The question here is at which thickness of a film with (311) faces the surface energy of Mo (bcc) reaches 3.27 J/m², within 0.01 J/m². Calculations with PBEsol in Quantum ESPRESSO are used to answer it. Calculations are available only at the following settings: 3.8, 4.7, 5.7 and 6.6 Å.

At 6.6 Å, the first run gives 3.54 J/m². Starting at the limit of the range, the first run gave too high a value. The remaining settings all lie on one side of it. Of these, 4.7 Å comes next. Its run gives 3.42 J/m².

That moved in the right direction without reaching the target. A run further on, at 3.8 Å, gives 3.27 J/m². This is close enough to 3.27 J/m² to end the search, which took three runs in total.